## Choice of biaxial strain in the (0001) plane to reach a specified Debye temperature for YAlN2 (P3m1)

Using Quantum ESPRESSO with PBEsol, a series of runs is made to locate the biaxial strain in the (0001) plane at which the Debye temperature of YAlN2 (P3m1) matches 409.8 K to within 2.0 K. It should be borne in mind that the workflow permits runs at -2, -1, 0, +1 and +2 % alone.

Run one is made at +1 % and gives 445.7 K. This is above the target, and a single run does not show which way to move, so a second run is made at −1 %. It gives 430.5 K.

The last step went the right way but not far enough, so the next run is at −2 %, further on. It gives 410.7 K. The result is within tolerance, which concludes the search.